The search covers 11 crystals of space group I4_1md. The goal is a linear thermal expansion coefficient at 300 K of 9.1 ×10⁻⁶/K, within 0.3 ×10⁻⁶/K. One by one, candidates get a PBEsol calculation in VASP. Past calculations have worked out the bulk modulus for each of these crystals. The table below collects them.

\begin{tabular}{lr}
\hline
candidate & bulk modulus (GPa) \\
\hline
MoP & 239.42 \\
YAlGe & 86.21 \\
WAs & 222.03 \\
NbP & 203.08 \\
TaN & 363.10 \\
TaAs & 191.36 \\
NbAs & 177.92 \\
LaAlGe & 78.83 \\
LaAlSi & 85.32 \\
GeSnO4 & 200.17 \\
MgZnF4 & 106.54 \\
\hline
\end{tabular}

Earlier results for crystals of space group I4_1md show a pattern. Those with a higher bulk modulus mostly have a smaller linear thermal expansion coefficient at 300 K. This guides the choice of the next candidate. The first candidate is NbP. Its linear thermal expansion coefficient at 300 K comes out at 5.2 ×10⁻⁶/K. That is too low. So the next crystal should have a lower bulk modulus. We pick LaAlGe, with 78.83 GPa. It gives 11.7 ×10⁻⁶/K. Draw a straight line through the last two points. It reaches the target at a bulk modulus of roughly 128.53 GPa. MgZnF4, at 106.54 GPa, is the closest match left. It gives 8.8 ×10⁻⁶/K. This crystal is the one that was sought, and the search stops.